The band gap across crystals of three elements: a search for a set value

The task is to find which of 8 crystals of three elements has a band gap of 1.5 eV, within 0.1 eV. The band gap is calculated for one candidate at a time with WC in GPAW 26.7.0. Before these calculations, all structures were relaxed with PBEsol. The candidates and their known mean atomic mass are listed below.

| candidate | structure | mean atomic mass (u) |
|---|---|---|
| W3MoO12 | P4 | 52 |
| Fe2SiGe | P-6m2 | 53 |
| MgZn2Te3 | P3m1 | 90 |
| GeSn5N8 | Pm | 56 |
| PtRhO4 | Cmmm | 60 |
| Pt2Te3Se | P-1 | 142 |
| SrTiO3 | Imma | 37 |
| FeRu2Sn | Heusler | 94 |

For crystals of three elements, earlier results indicate that the band gap is mostly smaller where the mean atomic mass is higher. This trend is used to select the next candidate.

The first calculation, for GeSn5N8, gives 0.2 eV. As the result lies below the target, SrTiO3 is chosen next for its lower mean atomic mass of 37 u. It yields 1.9 eV. Joining the two latest results by a straight line gives a mean atomic mass of roughly 41 u for the target. Among those left, W3MoO12, with 52 u, lies nearest. Its result is 0.7 eV. The mean atomic mass of the wanted crystal is expected to lie between 37 u and 52 u, according to the results to date and the rule that guided the search. No untried candidate falls within these bounds, so the search ends here. The closest value, 1.9 eV, was obtained for SrTiO3.